# Searching crystals of space group R3m for a given shear modulus

Which of 9 crystals of space group R3m has a shear modulus of 34.2 GPa, to within 1.0 GPa? We calculate the shear modulus for one candidate at a time, using PET-OMat-S in UPET. From earlier calculations we have the mean nearest-neighbour distance for each candidate. These values are shown below.

```
candidate    mean nearest-neighbour distance (Å)
LaCrFeO4                                   2.058
Al2CuAg2                                   2.667
MnHgTe2                                    2.770
Ga2In3As2P3                                2.488
Ca4SiGe7                                   2.727
Nb3Mn3Al2                                  2.600
Y2Pd2SiTe                                  2.728
ZnBe3SeS3                                  2.166
HfVWC2                                     2.138
```

For crystals of space group R3m, earlier results indicate that mean nearest-neighbour distance and shear modulus mostly run against each other. A larger mean nearest-neighbour distance tends to mean a smaller value of shear modulus, and we let this steer the search.

For Nb3Mn3Al2, our first candidate, the result is 57.1 GPa.

The value lies above the target, so the next candidate should have a larger mean nearest-neighbour distance. We take MnHgTe2, with 2.770 Å, and obtain 12.5 GPa.

A linear estimate from the last two points places the target at a mean nearest-neighbour distance of roughly 2.687 Å. We therefore take Al2CuAg2 (2.667 Å), the nearest of those left, and obtain 34.8 GPa.

This is the crystal we were looking for, and it took three runs to find it.